At which pressure does H8C14N (C2/c) have a lattice parameter b of 23.60 Å, within 0.02 Å? We answer this question with rVV10 calculations in VASP. For this question, the available settings are 0, 1.5, 3, 4.5 and 6 GPa, and we cannot compute any values in between.

The first run, at 0 GPa, gives 23.87 Å. So far the result is too high. We know that pressure usually shortens the lattice parameters. This points to 1.5 GPa, which yields 23.71 Å. Drawing a straight line through the last two results, we place the target at about 2.5 GPa. At 3 GPa, the nearest setting we can use, the result is 23.59 Å. This meets the target of 23.60 Å within the tolerance, and the search finishes after three runs.